Goal: a mean nearest-neighbour distance of 2.540 Å, within 0.010 Å, among 11 crystals that contain iron. Candidates are calculated singly with PBEsol in VASP.

Known values of the mean atomic mass for the candidates are listed here.

```
candidate   structure  mean atomic mass (u)
FeNi2Sb       Heusler                 73.75
Fe2BiSbO6          R3                 53.84
Fe3Pd            C2/m                 68.49
V3Fe3Co2        P-4m2                 54.78
FeNi3            C2/m                 57.98
FeRuTe4          P2/m                111.22
FeCo2Ni         P-6m2                 58.10
FeCu3Se2S2       Cmm2                 58.57
Fe2CoCu          Cmmm                 58.54
Fe2Co3Ni3        R-3m                 58.07
FePb           P6/mmm                131.52
```

Earlier results for crystals that contain iron show that those with a higher mean atomic mass mostly have a larger mean nearest-neighbour distance. This guides the choice of the next candidate. First comes FePb, whose mean nearest-neighbour distance is 2.716 Å. Above the target: the next choice is FeRuTe4, with a lower mean atomic mass of 111.22 u, giving 2.544 Å. This is the crystal sought. It was found after two runs.